At which biaxial strain in the (0001) plane does the mean nearest-neighbour distance of W3MoS8 (P-6m2) come to 2.4399 Å, within 0.0008 Å? We answer this with GFN1-xTB runs in tblite. We can run the calculations only at 0, +0.75, +1.5 and +2.25 %.

At 0 % the calculation returns 2.4238 Å. The value so far is too low. Since stretching a crystal usually moves its atoms apart, the next run moves to +1.5 %, which gives 2.4345 Å. We fit a straight line to the last two runs, which hits the target near +2.26 %. The run at +2.25 %, closest to that, gives 2.4403 Å. That is within the tolerance. The search takes three runs in total.